## Finding the biaxial strain in the (001) plane at which NaLiSn4As4 (P2/m) reaches a target in-plane stress

At which biaxial strain in the (001) plane the in-plane stress of NaLiSn4As4 (P2/m) comes to 0.8 GPa, within 0.2 GPa, is settled here by calculations with r2SCAN in the unnamed code. Within this work, runs are possible at -1.6, -0.8, +0.8 and +1.6 % and at no other settings.

With +1.6 % as the first setting, the result is 1.6 GPa. It is known that more stretching needs more tensile stress. With the present value too high, the next run therefore uses −0.8 %, which yields −1.0 GPa.

According to a linear estimate from the last two runs, the target lies near +0.86 %. The closest available setting, +0.8 %, gives 0.9 GPa. The tolerance is satisfied at this point, which concludes the search.